**Locating a prescribed formation energy among crystals that contain titanium**

Of 10 crystals that contain titanium, one with a formation energy of -0.6010 eV/atom, within 0.1000 eV/atom, is sought. Each candidate is calculated in turn with PBEsol in Quantum ESPRESSO. For each candidate, the mean nearest-neighbour distance is already available from earlier calculations:

| candidate | mean nearest-neighbour distance (Å) |
|---|---|
| BaCaTi2O6 (P4mm) | 2.0537 |
| TiSiO4 (P6_3mc) | 1.6542 |
| TiAl2Mo3C2 (P3m1) | 2.2580 |
| BaTi2Sb2S (P4/mmm) | 2.6731 |
| TiIrSi (P-62m) | 2.4835 |
| TiNi2MoSi2 (Pmc2_1) | 2.3583 |
| TiSnPb2O6 (I4mm) | 2.0726 |
| TiTaW2 (Cmm2) | 2.7155 |
| Ti3Co7Mo3 (R3m) | 2.4517 |
| Ti4NbN5 (I4/mmm) | 2.0882 |

Earlier results for crystals that contain titanium show that those with a larger mean nearest-neighbour distance mostly have a higher formation energy. This guides the choice among the candidates.

First, TiTaW2. Result: -0.0021 eV/atom. Too high. Next candidate, smaller in mean nearest-neighbour distance: TiIrSi (2.4835 Å), with -1.0096 eV/atom. A straight line through the last two results puts the target at a mean nearest-neighbour distance of about 2.5776 Å. Nearest among those left: BaTi2Sb2S (2.6731 Å), which gives -1.0079 eV/atom. The search stops here with no crystal found for the target of -0.6010 eV/atom. By the rule of the search and the results so far, the mean nearest-neighbour distance must lie between 2.6731 Å and 2.7155 Å, but every untried candidate lies outside this range. The closest result was that of BaTi2Sb2S, -1.0079 eV/atom. Total: three runs.